Adjusting the strain along [100] under uniaxial stress to obtain the required volume per atom in LiAgF4 (P2_1/c)

The aim is to find the strain along [100] under uniaxial stress at which the volume per atom of LiAgF4 (P2_1/c) reaches 12.93 Å³, to within 0.01 Å³. This is answered with r2SCAN calculations in the unnamed plane-wave code. Only the settings 0, +1.5, +3 and +4.5 % are available for these runs.

Starting at +1.5 % yields 12.97 Å³. It is known that stretching a crystal usually gives it more volume. With the present value too high, the search therefore moves to 0 %, which returns 12.90 Å³. None of the available settings gives a result within tolerance. The nearest is 0 %, at 12.90 Å³. The target, 12.93 Å³, lies between the results for the neighbouring settings 0 % and +1.5 %, and a straight line between these reaches it at about +0.6 %.